Finding the biaxial strain in its plane that gives Sb6Te8S (single layer) a set film height

At which biaxial strain in its plane does the film height of Sb6Te8S (single layer) reach 7.213 Å, within 0.010 Å? PBEsol calculations in VASP 6.6.1 answer this. No setting other than 0, +0.8, +1.6 and +2.4 % can be run.

The first run, at 0 %, gives 7.294 Å. Since the first run, at an extreme setting, came out too high, the search can only move in one direction. +1.6 % is next and yields 7.147 Å.

The linear estimate from the last two runs is about +0.88 %, so the next run is at +0.8 %, the closest available setting: 7.219 Å. That meets the target 7.213 Å within the tolerance. Search complete after three runs.